**A wanted formation energy for AlInO3 (R32) by adjusting the share of O replaced by S**

Sought: the share of O replaced by S that brings the formation energy of AlInO3 (R32) to -0.9520 eV/atom, within 0.0800 eV/atom. Each run uses MACE-MPA-0 in MACE. Only the settings 0, 33.3, 83.3 and 100 % are available for calculation, and no values in between can be run.

Starting at 33.3 %, the result is -1.8197 eV/atom. Since the result is too low and a single run says nothing about direction, 100 % is tried next. The result is -0.7344 eV/atom.

A linear estimate puts the target at roughly 87 %, so the next run is at 83.3 %, the closest setting. It gives -0.9223 eV/atom. Since the result is within the tolerance, the search ends.